### A crystal with a target maximum zone-centre phonon frequency without LO shift among crystals that contain yttrium

Among 11 crystals that contain yttrium, the aim is one with a maximum zone-centre phonon frequency without LO shift of 437.97 cm⁻¹, within 20.00 cm⁻¹. Candidates are calculated one after another with PBE in VASP.

For each candidate, the mean nearest-neighbour distance is known from previous calculations:

| candidate | structure | mean nearest-neighbour distance (Å) |
|---|---|---|
| Y2SO2 | P-3m1 | 2.3942 |
| Y2MnSe4 | spinel | 2.6523 |
| YAlAu | half-Heusler | 2.8599 |
| YAl5N6 | R32 | 1.9349 |
| LuYO3 | R32 | 2.2237 |
| YTaO4 | P2/c | 1.9909 |
| YCuSO | Pmm2 | 2.1974 |
| Y2Te2S | P-6m2 | 2.9108 |
| Y2CdSe4 | spinel | 2.7477 |
| LaYO3 | P3m1 | 2.3334 |
| YBiO4 | I4_1/amd | 2.0709 |

The choice of candidates rests on earlier results for crystals that contain yttrium: those with a larger mean nearest-neighbour distance mostly have a lower maximum zone-centre phonon frequency without LO shift.

The first candidate is Y2CdSe4, with a maximum zone-centre phonon frequency without LO shift of 223.46 cm⁻¹. The value is too low, so a smaller mean nearest-neighbour distance is needed. Y2SO2, at 2.3942 Å, gives 450.72 cm⁻¹. So this crystal is the one that was wanted, and no further candidates need to be checked.